**Selection of a crystal with a prescribed transverse speed of sound from crystals with the Heusler structure**

Calculations with PET-OMAD-S in UPET 0.3.1 are used to find, among 11 crystals with the Heusler structure, one whose transverse speed of sound equals 2.178 km/s within 0.040 km/s. One candidate is calculated at a time. The candidates and their known mean atomic mass are as follows.

```
candidate,mean atomic mass (u)
YInCu2,83
LiAlAg2,62
ZrZnCu2,71
LiAl2Ir,63
ScNi2Sn,70
Sc2ZnCd,67
YInAg2,105
MgNi2Sn,65
VInFe2,69
YInAu2,149
LuPd2Sn,127
```

The choice of candidate is guided by earlier results for crystals with the Heusler structure: where the mean atomic mass is higher, the transverse speed of sound is mostly lower. The search starts with LuPd2Sn, which gives 1.640 km/s. Since the result is below target, YInCu2 is chosen for its lower mean atomic mass of 83 u. It gives 2.162 km/s. This value lies within the tolerance, which identifies the crystal sought. The search stops after two runs.